Among 11 crystals of space group R3m, we look for one with a density of states at the Fermi level of 0.399 states/eV per atom, within 0.010 states/eV per atom. Each candidate is calculated in turn with r2SCAN in the unnamed plane-wave code. Previous calculations supply the following values of volume per atom:

| candidate | volume per atom (Å³) |
|---|---|
| In2PN | 20.385 |
| GePb2C | 25.186 |
| TlBAsP | 20.134 |
| GaInAsN | 18.947 |
| Al4SnC2 | 15.375 |
| In2SbP | 30.324 |
| NbSiC2 | 12.301 |
| Al4GeC2 | 14.341 |
| Al4SiC2 | 13.794 |
| Be2Pb2As3P | 23.030 |
| GaInSbAs | 28.928 |

The choice of candidate follows a pattern seen earlier for crystals of space group R3m. Where the volume per atom is larger, the density of states at the Fermi level is mostly lower.

1. The calculation for GaInAsN, the first candidate, gives 0.081 states/eV per atom.
2. Too low. The next candidate should have a smaller volume per atom, so we take NbSiC2 (12.301 Å³). Its result is 0.467 states/eV per atom.
3. The last two results, joined by a straight line, reach the target at a volume per atom of about 13.472 Å³. Next comes Al4SiC2, the closest left at 13.794 Å³, which gives 0.399 states/eV per atom.

Its value matches the target of 0.399 states/eV per atom within the tolerance, so this is the crystal the search looked for.